How to pick, from crystals of four elements, a crystal with a given mean nearest-neighbour distance

Here we search among 13 crystals of four elements for a crystal with a mean nearest-neighbour distance of 2.348 Å, give or take 0.030 Å. Each candidate is calculated separately with PBE in CP2K 2026.2.

For each candidate the mean atomic mass is known in advance, as the following table shows.

\begin{tabular}{lrr}
\hline
candidate & structure & mean atomic mass (u) \\
\hline
LaTiS2N & I2\_12\_12\_1 & 53.0 \\
Zn2Ge2As3P & C2 & 66.5 \\
Ca2VGaO6 & P2\_1/c & 29.7 \\
Ti2VMoSi8 & C222 & 38.9 \\
Sr2ScNbO6 & I4/m & 40.9 \\
ZrHfSn2O8 & I-4 & 52.9 \\
Hf6Al2CN & C2/m & 115.1 \\
CoNiRuSi6 & P3m1 & 43.0 \\
Al2GaSb2As & Imm2 & 73.7 \\
Al2Ga2Sb3As & P-4m2 & 79.2 \\
GeAs2Te2S2 & I-4m2 & 77.4 \\
ScTaGe2Pb2 & C2 & 130.9 \\
SiGe2PbSe5 & Cm & 86.2 \\
\hline
\end{tabular}

We can let earlier results guide the search. Among crystals of four elements, those with a higher mean atomic mass have mostly also shown a larger mean nearest-neighbour distance.

The first candidate is Sr2ScNbO6, and the calculation gives a mean nearest-neighbour distance of 2.145 Å. That falls short of the target, so we move to a higher mean atomic mass and calculate Zn2Ge2As3P (66.5 u). The result is 2.426 Å. A linear estimate from the last two results gives a mean atomic mass of about 59.4 u. The closest remaining candidate is LaTiS2N, at 53.0 u. The result is 2.346 Å. This crystal therefore meets the target of 2.348 Å within the tolerance, and the search stops after three runs.